**A search among crystals of four elements for a target band gap**

This section searches 10 crystals of four elements for one whose band gap equals 2.42 eV, allowing a deviation of 0.09 eV. Each candidate is calculated separately in SIESTA 5.4.2 with vdW-DF-cx. Structural relaxation had been carried out beforehand with r2SCAN+D3(BJ), and the resulting structures were used without further change. The following table lists the known mean atomic mass of each candidate.

| candidate | structure | mean atomic mass (u) |
|---|---|---|
| ScNbTe2Se2 | P-6m2 | 91.8 |
| NbAlTe2Se2 | P-6m2 | 88.8 |
| WMoSeS3 | Cm | 75.8 |
| TiP2O6F2 | P-3m1 | 22.2 |
| TiN2O6F2 | P-3m1 | 19.1 |
| ZrHf2Se2S4 | C2/m | 81.6 |
| NbMo3Se2S6 | Pm | 60.9 |
| VMo3Se2S6 | Pm | 57.4 |
| TiAs2O6F2 | P-3m1 | 30.2 |
| TiSb2O6F2 | P-3m1 | 38.7 |

In selecting candidates, use is made of the observation, based on earlier results for crystals of four elements, that a higher mean atomic mass is mostly associated with a smaller band gap.

Starting with NbMo3Se2S6, the calculated band gap is 0.00 eV. This value is too low, so a crystal with a lower mean atomic mass is considered next: TiP2O6F2, whose mean atomic mass is 22.2 u. It gives 2.36 eV. The deviation from the target lies within the tolerance. This crystal is accordingly the one sought, found after two runs.